Which of the crystals that contain calcium comes closest to a target mean nearest-neighbour distance

Which of these 11 crystals that contain calcium has a mean nearest-neighbour distance of 2.838 Å, give or take 0.050 Å? One candidate at a time, r2SCAN calculations in the unnamed plane-wave code answer that. Already known for every crystal is the mean atomic mass, given in the table below.

```
candidate    structure  mean atomic mass (u)
Ca3MgC8           Immm                    20
CaPd4O8           R-3m                    46
Ca3VSe4          Pm-3m                    61
CaMgSn2O6           R3                    40
BaSrCa2Sb2O       Imm2                    81
Ca3Ag3Sb2P         P-6                    80
SrCaMg2O8          P-1                    25
Ca4Mg3Ge4Pb      P-43m                    61
CaZrN2            R-3m                    40
Ca6PbBiN2        Fm-3m                    68
CaClF         P6_3/mmc                    32
```

Earlier results for crystals that contain calcium show that those with a higher mean atomic mass mostly have a larger mean nearest-neighbour distance, which helps guide the choice.

For SrCaMg2O8, the first candidate, the calculation gives 1.727 Å. The value falls short, so the choice falls on Ca3Ag3Sb2P, which has a higher mean atomic mass of 80 u. It gives 2.857 Å. This crystal matches 2.838 Å within tolerance, which ends the search.